For PbSe (rock salt), we look for the shear strain between [001] and [110] that gives a band gap of 0.53 eV within 0.02 eV. The band gap is calculated with HSE06, using the unnamed plane-wave code. Only the following settings can be used in a run: 0, +1.8, +3.6 and +5.4 %.

We start at 0 %. The result is 0.78 eV. The result of the first run, made at the edge of the range of settings, was above the target. This leaves settings on one side only. Of these, +3.6 % is run next, with the result 0.53 eV. This result is within the tolerance, and the search ends after two runs.